Sought: the pressure that brings the lattice parameter a of GaBP2 (P3m1) to 3.452 Å, within 0.003 Å. Each run uses LDA in CP2K. The choice is limited to 0, 1.5, 3 and 6 GPa, since calculations are possible at these settings and at no others.

A first run at 6 GPa yields 3.409 Å.

It is known that pressure usually shortens the lattice parameters. Because the current value is too low, the next run used 3 GPa and obtained 3.438 Å.

Drawing a straight line through the last two results puts the target near 1.6 GPa. The run at 1.5 GPa, the nearest setting, gives 3.453 Å.

At 1.5 GPa, the value of 3.453 Å meets the target of 3.452 Å, after three runs in all.